Hunting through crystals that contain gallium for a target minimum optical phonon frequency

Using PBEsol in Quantum ESPRESSO, I searched 11 crystals that contain gallium for a minimum optical phonon frequency of 25 cm⁻¹, within 4 cm⁻¹, one calculation at a time.

Before choosing, it helps to look at the bulk modulus of the candidates, which earlier calculations have already supplied. The table below gathers them.

```
candidate   structure  bulk modulus (GPa)
GaAlN2         P4/mmm               248.9
AlGaInP3         Imm2                79.4
AlGaIn2O6       P-6m2               191.6
ScAlGaN3         P3m1               233.2
Ga2InSb3        I-4m2                48.6
ScGaPd2       Heusler               147.9
LiGa2Pt       Heusler               119.7
AlGa3In2N6       P31m               170.3
GaInAg2O4        P2/m               137.6
AlGaIn2Sb4       P3m1                47.2
GaInP2            R3m                74.0
```

Earlier results offer a useful hint for crystals that contain gallium. Those with a higher bulk modulus mostly also have a higher minimum optical phonon frequency, so I chose with that in mind.

I started with GaAlN2, which gives 224 cm⁻¹.

The result is above the target, so I picked AlGaIn2Sb4, whose bulk modulus is lower at 47.2 GPa. It gives 27 cm⁻¹.

So this is the crystal the search was meant to find.